**The volume per atom of AlInAsP (Pmm2) as a function of the biaxial strain in the (001) plane**

The question is at which biaxial strain in the (001) plane the volume per atom of AlInAsP (Pmm2) reaches 25.386 Å³, within 0.040 Å³. Calculations with PBE in VASP 6.6.1 provide the answer. Calculations are available only at -1.2, 0, +1.2 and +2.4 %, so the search is confined to these settings.

The search begins at +1.2 %, where the value is 25.119 Å³.

It is known that stretching a crystal usually gives it more volume. As the result so far was too low, the search continued with +2.4 %, yielding 25.386 Å³. This is close enough to the target of 25.386 Å³, and the search ended after two runs.